We seek the share of B replaced by Al at which the mean nearest-neighbour distance of BP (zinc blende) comes to 2.39 Å, within 0.02 Å. Each run is a calculation with SevenNet-l3i5 in SevenNet 0.13.0. The settings open to calculation are 0, 25, 50, 75 and 100 %.

A first calculation at 25 % gives 2.01 Å.

This is too low. One run does not show which way to go, so a second run follows at 0 %. It gives 1.97 Å.

The direction was wrong, so the search reverses. The run at 50 % gives 2.05 Å.

A further step in the same direction is needed. The run at 75 % gives 2.13 Å.

The last step went the right way but not far enough. The next run, further on at 100 %, gives 2.38 Å.

The result falls within the tolerance around the target. The search is complete after five runs.